Which of these 13 crystals of space group R-3c has a band gap of 3.45 eV, to within 0.10 eV? We find out by calculating candidates one after another with PBE in VASP. Earlier calculations give the following formation energy for each candidate.

<table>
<tr><th>candidate</th><th>formation energy (eV/atom)</th></tr>
<tr><td>Ni2O3</td><td>-0.788</td></tr>
<tr><td>Ag2I3</td><td>-0.240</td></tr>
<tr><td>Rb3AuO2</td><td>-0.983</td></tr>
<tr><td>Sr3LiNbO6</td><td>-2.789</td></tr>
<tr><td>Rb4PbCl6</td><td>-1.777</td></tr>
<tr><td>IrH3</td><td>0.169</td></tr>
<tr><td>YCrO3</td><td>-2.773</td></tr>
<tr><td>Fe2S3</td><td>-0.412</td></tr>
<tr><td>GaBiO3</td><td>-1.436</td></tr>
<tr><td>Bi2O3</td><td>-1.192</td></tr>
<tr><td>Ag2Br3</td><td>-0.351</td></tr>
<tr><td>InBO3</td><td>-2.050</td></tr>
<tr><td>Ag2Cl3</td><td>-0.409</td></tr>
</table>

Earlier work on crystals of space group R-3c gives a useful rule of thumb: higher formation energy, mostly smaller band gap. That is what steers the next pick.

First up is Ag2Cl3, with a band gap of 0.00 eV. Since the value is too low, we try YCrO3, which has a lower formation energy of -2.773 eV/atom. Result: 1.57 eV. That is too low, so we move to a crystal with a lower formation energy: Sr3LiNbO6, at -2.789 eV/atom. It gives 3.39 eV. This crystal fits the requirement, which wraps up the search after three runs.